Adjustment of the mean nearest-neighbour distance of TiSiO4 (F-43m) by variation of the pressure

The question is at which pressure the mean nearest-neighbour distance of TiSiO4 (F-43m) reaches 1.6413 Å, within 0.0010 Å. It is answered by PBEsol calculations in Quantum ESPRESSO 7.5. Runs can be performed at the following settings only: 0, 1.5, 3 and 6 GPa.

The first run is made at 0 GPa, and 1.6543 Å is obtained. It is known that pressure usually brings the atoms closer together. With the current value too high, the search was therefore moved to 3 GPa, which gave 1.6413 Å. With this, the target of 1.6413 Å is met within the tolerance, and the search is ended.